Search over biaxial strain in the (0001) plane for a target effective electron mass of ScAl2InAs4 (P3m1)

At which biaxial strain in the (0001) plane does the effective electron mass of ScAl2InAs4 (P3m1) reach 0.771 mₑ, within 0.010 mₑ? Calculations with LDA in GPAW 26.7.0 answer this. Runs are possible only at -1.5, -0.75, 0, +0.75 and +1.5 %.

At 0 %, the first calculation gives 0.917 mₑ.

The value is too high. A single run gives no direction, so the next try is at -0.75 %. The result is 0.985 mₑ.

By a straight line through the last two results, the target lies at about +1.61 %. The nearest setting available is +1.5 %. There the result is 0.775 mₑ.

This is within the tolerance. The search ends.